For Ba2ZrTiO6 (Fm-3m), the strain along [110] under uniaxial stress was varied to bring the volume per atom to 13.77 Å³, within 0.01 Å³. Each run was a rigid-ion Morse calculation in LAMMPS. For this question, the available settings were 0, +0.5, +1 and +1.5 %, and each run used one of these values.

A first run was made at 0 %. It gave 13.71 Å³. At this point the value was too low. From physics, stretching a crystal usually gives it more volume. Following this, +1 % was run next and gave 13.77 Å³. Since this lay within the tolerance, no further runs were needed, and two runs had been made in total.